At which strain along [110] under uniaxial stress does the band gap of ZnSe (zinc blende) reach 2.16 eV, within 0.01 eV? I answer this question with GLLB-SC calculations in GPAW. All structures come from an earlier relaxation with r2SCAN. The settings at which I am able to carry out runs are 0, +0.75, +1.5 and +2.25 %.

A run at 0 % comes first, and it yields 2.29 eV. At the extreme setting I started from, the result was too high. With just one direction left open, +1.5 % is next, and it gives 2.20 eV. A linear estimate based on the last two runs gives about +2.17 %. Since +2.25 % is the nearest setting available, I run it and find 2.16 eV. This is within the tolerance, so the search ends here.